## The volume per atom of TaNb6N7 (R-3) as a function of pressure

We ask at which pressure the volume per atom of TaNb6N7 (R-3) reaches 10.566 Å³, within 0.010 Å³, and answer with r2SCAN calculations in the unnamed code. Runs are available at 0, 3, 6 and 9 GPa and at no other setting.

The search begins at 0 GPa, which gives 10.768 Å³. With the value too high, the study turns to the side that the physics favours, because pressure lowers the volume per atom. It runs 6 GPa and obtains 10.570 Å³. The result lies within the tolerance, which ends the search after two runs.